The aim is the biaxial strain in the (001) plane that brings the mean nearest-neighbour distance of HfTi2GeO8 (P2) to 1.938 Å, within 0.002 Å. Calculations with PBEsol in VASP answer this. Computations were restricted to -1.2, 0, +1.2 and +2.4 %.

The first run, at 0 %, gives 1.921 Å. As stretching a crystal usually moves its atoms apart and the result so far is too low, the search moves to +2.4 %, giving 1.938 Å. This is within tolerance of the target, and the search ends.